# A wanted product of resistivity and mean free path and where to find it among crystals of the CsCl type

The question is which of 8 crystals of the CsCl type has a product of resistivity and mean free path of 10.5 ×10⁻¹⁶ Ω m² within 0.7 ×10⁻¹⁶ Ω m². To answer it, we calculate the product of resistivity and mean free path with LAK in VASP, taking the candidates one by one. From earlier calculations we already know the volume per atom of each candidate, as listed in the following table.

```
candidate,volume per atom (Å³)
RuSi,12.576
VW,14.846
OsSi,12.781
TiFe,13.313
AlCu,13.296
VMo,14.941
VRe,14.206
AlCo,11.546
```

Among crystals of the CsCl type, a larger volume per atom has mostly gone together with a smaller product of resistivity and mean free path in earlier results. We use this trend to decide which candidate to try next.

Our first choice is AlCo, for which we obtain 23.0 ×10⁻¹⁶ Ω m².

As the last result is too high, we pick AlCu, whose volume per atom of 13.296 Å³ is larger, and find 10.2 ×10⁻¹⁶ Ω m².

The result lies close enough to the target of 10.5 ×10⁻¹⁶ Ω m², and this crystal is therefore the one sought.